We search 10 crystals of three elements for a minimum direct gap of 4.349 eV, within 0.200 eV, calculating one candidate at a time with PBE0@PBE in GPAW. All structures had been relaxed with PBEsol before the properties were calculated with a different method.

The mean atomic mass is already known for every candidate and is listed below:

\begin{tabular}{lrr}
\hline
candidate & structure & mean atomic mass (u) \\
\hline
GaAlP2 & Pmn2\_1 & 39.66 \\
KClO3 & Pnma & 24.51 \\
AgGaS2 & I-42d & 60.43 \\
LiMgN & Pnma & 15.08 \\
Al2GaP3 & I-4m2 & 36.10 \\
LiIO4 & I4\_1/a & 32.97 \\
Ta2ZnO6 & C2/m & 58.14 \\
HfPtSi & half-Heusler & 133.89 \\
Y2GaN3 & Cm & 48.26 \\
MgZnO2 & P-6m2 & 30.42 \\
\hline
\end{tabular}

To decide which candidate to try, we rely on earlier results for crystals of three elements, in which those with a higher mean atomic mass mostly have a smaller minimum direct gap. Beginning with HfPtSi, we find a minimum direct gap of 3.422 eV. The value is too low. A lower mean atomic mass should help, so we take AgGaS2, whose mean atomic mass is 60.43 u, and obtain 2.883 eV. Contrary to the rule of thumb, AgGaS2 takes us further from the target. The mean atomic mass evidently does not decide everything, and we go on from here. Since the result is below the target, we turn to a crystal with a lower mean atomic mass, namely LiIO4 (32.97 u). It gives 4.409 eV. This is the crystal we were looking for, so the search ends here after three runs.